### Search over shear strain between [001] and [010] for a set mean nearest-neighbour distance in Mn3Co2Pt5 (P2/m)

This brief seeks the shear strain between [001] and [010] that brings the mean nearest-neighbour distance of Mn3Co2Pt5 (P2/m) to 2.626 Å within 0.001 Å, using SevenNet-l3i5 in SevenNet 0.13.0. The available settings are limited to 0, +1.12, +2.25 and +3.38 %.

A first run at 0 % yields 2.632 Å. The search began at one end of the range, where the value came out too high. Moving to the only side left, +2.25 % gives 2.617 Å.

A linear estimate from the last two runs puts the target near +0.9 %. The closest setting available, +1.12 %, gives 2.626 Å. The result is close enough to the target, and no further runs are needed.